Our goal was a median optical transition energy of 8.69 eV, within 0.01 eV, for SrBi2O6 (P-31m). The question was which strain along [11-20] under uniaxial stress gave this, and we found out by calculation with r2SCAN (shifted to the HSE06 gap) in VASP. We could only run calculations at 0, +1, +2 and +3 %, so we limited the search to these settings.

We started at +3 % and got 8.51 eV. We had started at one end of the range, and the result there was already too low. Because no setting lay further out on that side, the search could only continue in the other direction. The next run used +2 % and returned 8.58 eV. A straight line through the last two runs reached the target at about +0.4 %. The nearest setting available was 0 %, which gave 8.69 eV. The value lay within the tolerance, and the search was complete after three runs.